The target is a work function of 4.531 eV within 0.040 eV. Candidates are 12 films that contain gold, calculated successively with PBEsol in VASP.

Each candidate's mean nearest-neighbour distance, taken from earlier calculations, is listed in the table.

```
candidate	crystal structure	film	mean nearest-neighbour distance (Å)
TlAuP2(11-20)	R3m	4.0 Å	2.364
Li2AuSn(110)	F-43m	9.1 Å	2.683
LaAu3(0001)	P6_3/mmc	7.1 Å	2.924
Zr5HfAgAu2(100)	Fmm2	4.6 Å	2.816
In2AuSn2(010)	Fmm2	4.9 Å	2.966
AlAgAu(11-20)	R3m	4.4 Å	2.550
InAg2Au(11-20)	P3m1	4.5 Å	2.750
LiAgAu(0001)	–	14 Å, Li at the surface	2.739
LiIn4Au(110)	–	9 Å, Li at the surface	2.860
In3Au2Sn(11-20)	R3m	4.6 Å	2.814
CuAgAuSn(11-20)	P3m1	8.4 Å	2.568
AlAuSn2(11-20)	P-3m1	9.0 Å	2.704
```

Guided by earlier results, in which films that contain gold with a larger mean nearest-neighbour distance mostly show a smaller work function, the search proceeds accordingly.

We start with Zr5HfAgAu2(100), whose work function comes out as 3.877 eV. Since the value lies below the target, we turn to CuAgAuSn(11-20), whose mean nearest-neighbour distance is smaller at 2.568 Å. It gives 4.526 eV. This crystal fulfils the requirement, and the search is complete after two runs.